We ask at which strain along [0001] under uniaxial stress the band gap of ZrGe2N4 (R3m) reaches 0.95 eV, within 0.01 eV, and answer this with WC calculations in SIESTA. The crystal structures entering these calculations had been relaxed with PBEsol in a prior step. It should be kept in mind that the calculations were restricted to -1.5, 0, +1.5 and +3 %.

The first run, at 0 %, gives 0.85 eV.

That falls short of the target. To learn which way the value moves, a second run is made at −1.5 %, yielding 0.95 eV.

The value falls within the tolerance, and the search stops here, having used two runs.